Calculations with r2SCAN in the unnamed plane-wave code were made to find at which biaxial strain in the (001) plane the maximum zone-centre phonon frequency without LO shift of MgCu2SiS4 (I-42m) would come to 494 cm⁻¹, with a tolerance of 1 cm⁻¹. Only the settings 0, +0.75, +1.5 and +2.25 % were open to calculation.

The value obtained in the first run, at 0 %, was 503 cm⁻¹. The first run used the extreme setting at one end of the available range, and its value was already too high. Only settings on one side of it could therefore bring the value down, and the next run used +1.5 %, which gave 494 cm⁻¹. This result met the target of 494 cm⁻¹ within the tolerance, which ended the search after two runs.